## Screening crystals that contain lead by effective electron mass

Among 12 crystals that contain lead, we look for one with an effective electron mass of 0.24 mₑ, to within 0.01 mₑ. Each candidate is calculated in turn, with LDA in VASP 6.6.1. From earlier calculations we already know the minimum direct gap of each candidate:

| candidate | minimum direct gap (eV) |
|---|---|
| RbKPb2O3 (R-3m) | 1.4 |
| CsPbBr2F (P4/mmm) | 1.4 |
| SrTiSnPbO6 (I-4) | 2.9 |
| ZrHfPb2O6 (Pmm2) | 2.5 |
| Si5PbN8 (Pm) | 1.7 |
| Sr2ZrPbO6 (Fm-3m) | 2.8 |
| Cs2SnPbI6 (P4/m) | 0.6 |
| TiSnPb2O6 (I4/m) | 2.3 |
| Si2SnPbO8 (Pmmm) | 1.0 |
| TaPb2BiO6 (I4/m) | 1.7 |
| BaSn2PbO6 (P4/mmm) | 2.1 |
| CsPb2Br5 (I4/mcm) | 3.1 |

Among crystals that contain lead, a larger minimum direct gap mostly goes with a larger effective electron mass, according to earlier results. That helps us pick the next candidate.

We begin with TiSnPb2O6, which gives 0.33 mₑ. Since the result is above the target, we pick Si5PbN8, with a smaller minimum direct gap of 1.7 eV. Result: 0.56 mₑ. The result for Si5PbN8 moved away from the target, against the rule of thumb, so the minimum direct gap is not all that counts. We carry on with the search. Since the result is above the target, we pick Cs2SnPbI6, with a smaller minimum direct gap of 0.6 eV. Result: 0.12 mₑ. A linear estimate from the last two results points to a minimum direct gap of roughly 0.9 eV. The closest remaining candidate is Si2SnPbO8, at 1.0 eV, which gives 0.25 mₑ. Close enough to 0.24 mₑ. This crystal is the one we were after.